Among 10 crystals of space group P3m1, I looked for one with a volume per atom of 19.1 Å³ to within 0.5 Å³. The calculations were done with PBE in the unnamed code, one candidate at a time. Below, each candidate is listed with its mean atomic mass, which was known beforehand.

```
candidate     mean atomic mass (u)
NiPtSi                       93.95
ZnHgSeS                      94.25
YScInN3                      48.45
GeSn4C3                      72.94
Si2GeC                       35.20
LaGd3O6                      70.67
Zn3CdO4                      46.57
Ga2InP3                      57.86
Cu2Au4Pd3Sn3                132.53
GaIn2Sb2N                    92.81
```

For crystals of space group P3m1, earlier results suggest that the mean atomic mass and the volume per atom mostly rise together: a higher mean atomic mass tends to mean a larger volume per atom. I chose the candidates with this in mind.

I started with YScInN3, which gave 13.1 Å³.

The result lies below the target. The next candidate was GeSn4C3, with a higher mean atomic mass of 72.94 u, and it gave 19.3 Å³.

That matches the target of 19.1 Å³ within the tolerance, so this is the crystal I was looking for. It took two runs to find it.